## Setting the volume per atom of RbAuSe (Cmcm) by biaxial strain in the (100) plane

For RbAuSe (Cmcm), we look for the biaxial strain in the (100) plane that brings the volume per atom to 34.08 Å³, to within 0.08 Å³, using PW91 calculations in SIESTA 5.4.2. For this, the options are 0, +0.8, +1.6 and +2.4 %, with nothing outside that list.

We start at 0 %, which gives 33.58 Å³. +0.8 % comes next, because the value is too low and stretching a crystal usually gives it more volume. This run gives 34.09 Å³. This result is within tolerance, and the search is done.